# Looking through crystals that contain barium for the required band gap

Among 11 crystals that contain barium, I am looking for one with a band gap of 0.97 eV, within 0.20 eV. I calculate the band gap one candidate at a time with r2SCAN in VASP. Here are the known values of the formation energy for the candidates, taken from earlier calculations.

```
candidate	formation energy (eV/atom)
BaWO4 (I4_1/a)	-2.878
BaIF (P4/nmm)	-3.293
Ba2AuSbS4 (Pmmm)	-1.096
BaS (zinc blende)	-2.138
Ba2TaBiO6 (P2_1/c)	-2.678
Ba4Nb2O9 (P-3m1)	-3.174
BaSrZrPbO6 (F-43m)	-2.770
Ba4BiPS (I4mm)	-1.349
Ba3HfTi2O9 (P-3m1)	-3.549
BaTa2PbO6 (P4/mmm)	-2.706
Ba3AsPS8 (P3m1)	-1.407
```

Earlier results for crystals that contain barium show that those with a higher formation energy mostly have a smaller band gap, and I used this to guide my choice.

Starting with BaWO4, I get 5.14 eV for the band gap. The value is above the target. I therefore chose Ba2AuSbS4, with its higher formation energy of −1.096 eV/atom, and got 0.00 eV. From a linear estimate over the last two runs, the formation energy should be about −1.432 eV/atom. The closest remaining candidate is Ba3AsPS8 at −1.407 eV/atom, which gives 1.73 eV. Drawing a straight line through the two latest results suggests a formation energy of roughly −1.270 eV/atom. The closest remaining crystal is Ba4BiPS, at −1.349 eV/atom, which yields 0.86 eV. This crystal is the one that matches the target of 0.97 eV, so the search is complete.